Target: a lattice parameter b of 7.9913 Å (within 0.0030 Å) for CdCu2SiSe2S2 (Fmm2). The pressure is varied and each setting is calculated with SevenNet-l3i5 in SevenNet 0.13.0. Calculations are available only at 0, 0.5, 1 and 2 GPa.

The first run, at 1 GPa, gives 7.9582 Å. So far the value is too low. It is known that pressure usually shortens the lattice parameters. Accordingly 0 GPa is tried next and yields 7.9903 Å. The result meets the target of 7.9913 Å within the tolerance. The search is complete.